The task is to find the biaxial strain in the (001) plane at which the volume per atom of Sc2Nb2CuAu (Cm) reaches 17.531 Å³, within 0.020 Å³, using PBEsol calculations in VASP. The available settings were limited to -1.5, -0.75, 0, +0.75 and +1.5 %.

A first run is made at 0 % and gives 17.728 Å³. So far the result is too high, and because stretching a crystal usually gives it more volume, the search moves to -0.75 %. There the calculation gives 17.629 Å³. According to a straight line through the two latest runs, the target should be met near -1.49 %. The nearest setting, -1.5 %, gives 17.523 Å³. That result lies close enough to 17.531 Å³, so no further run is needed.

The table that follows gives every run in the sequence in which it was carried out.

```
strain (%),volume per atom (Å³)
0,17.728
-0.75,17.629
-1.5,17.523
```